In this example we search among 8 crystals of space group R32 that contain oxygen. The goal is a minimum direct gap of 4.628 eV, within 0.050 eV. We run PBE0@PBE calculations in GPAW 26.7.0, one candidate after another. All structures had been relaxed in advance. That relaxation used PBE, a different method.

Here are the candidates with their mean atomic mass. These values are known in advance.

| candidate | mean atomic mass (u) |
|---|---|
| MgHfAl2O6 | 35.28 |
| BaHfAl2O6 | 46.58 |
| SrZrAl2O6 | 32.88 |
| LaAl2BiO6 | 49.78 |
| SrHfAl2O6 | 41.61 |
| ZrAl2PbO6 | 44.84 |
| KBe2BO3F2 | 17.10 |
| CaHfAl2O6 | 36.85 |

The mean atomic mass is a good guide here. For crystals of space group R32 that contain oxygen, earlier results show that a higher mean atomic mass mostly means a smaller minimum direct gap. We choose candidates with this in mind. The first candidate is MgHfAl2O6. Its minimum direct gap comes out as 6.198 eV. This result is too high. So we pick a crystal with a higher mean atomic mass. We choose BaHfAl2O6, whose mean atomic mass is 46.58 u. It gives 5.682 eV. The value lies above the target. The next candidate should have a higher mean atomic mass. LaAl2BiO6 has 49.78 u, and it gives 4.633 eV. This crystal is the one we wanted. The search ends after three runs.